**Which strain along [010] under uniaxial stress brings Si2Ge3SnN8 (Pm) to the wanted uniaxial stress?**

We calculate the uniaxial stress of Si2Ge3SnN8 (Pm) with SevenNet-0 in SevenNet 0.13.0 at several values of the strain along [010] under uniaxial stress, and stop when it reaches 4.342 GPa within 0.500 GPa. We restrict the search to -1.6, -0.8, +0.8 and +1.6 %, since the setup allows runs at these settings only.

The first run, at -0.8 %, gives -2.538 GPa. The result so far is too low. Since more stretching needs more tensile stress, the search moves to +0.8 %, which gives 2.341 GPa. A linear estimate from the last two runs puts the target near +1.46 %. We run the nearest available setting, +1.6 %, and get 4.633 GPa. The result matches 4.342 GPa within the tolerance, and the search stops after three runs.

For reference, the table below gives each run described so far, in the order of execution.

```
strain (%),uniaxial stress (GPa)
-0.8,-2.538
0.8,2.341
1.6,4.633
```